Goal: a strain normal to the plane of -1.5 % for SrHfTiPbO6 (I-4), within 0.2 %, by choice of biaxial strain in the (100) plane. The runs are done with PBEsol in VASP. The choice of settings is limited to -2, -1, +1 and +2 %.

A first run at -2 % returns 1.7 %.

So far the result is too high. We know that a crystal that is stretched in a plane usually gets thinner across it. This points to +1 % as the next setting, which gives -0.8 %.

A straight line through the last two points hits the target at about +1.8 %. At +2 %, the closest available, we obtain -1.4 %.

The deviation from the target of -1.5 % is within the tolerance, so no further runs are needed.